**Tuning the volume per atom of Zn2TeSe (R3m) by biaxial strain in the (0001) plane**

The target was a volume per atom of 25.44 Å³ for Zn2TeSe (R3m), with a tolerance of 0.06 Å³, and the setting to find was the biaxial strain in the (0001) plane. All runs used PBE in VASP 6.6.1. Runs were possible at -3, -2, -1 and 0 % and at no other settings.

I started at 0 %, which gave 26.54 Å³. Since stretching a crystal usually gives it more volume and the current value was too high, the next run went to -1 %. That run gave 26.16 Å³.

A straight line through the last two runs reached the target at about -2.9 %. The nearest available setting was -3 %, which gave 25.43 Å³. That met the target: at -3 % the value was 25.43 Å³, against 25.44 Å³, after three runs in total.